Using PBEsol in the unnamed code, we search for the share of N replaced by P at which the maximum gap near the Fermi level of Ge2N2O (Cmc2_1) comes to 2.41 eV, allowing a deviation of 0.02 eV. We can run the calculation only at 0, 4.17, 6.25 and 12.5 %.

The first run, at 0 %, gives 2.76 eV. An extreme setting starts the search, and its result exceeds the target. This leaves candidates on one side only. Among them, 6.25 % comes next and gives 2.53 eV.

A straight line through the last two runs reaches the target at about 9.5 %. The nearest available setting is 12.5 %, and it gives 2.42 eV. The result is close enough to the target of 2.41 eV, so no further run is needed.

The following table lists every run described above, in the order in which it was made.

```
share replaced (%)  max. gap near the Fermi level (eV)
0                                                 2.76
6.25                                              2.53
12.5                                              2.42
```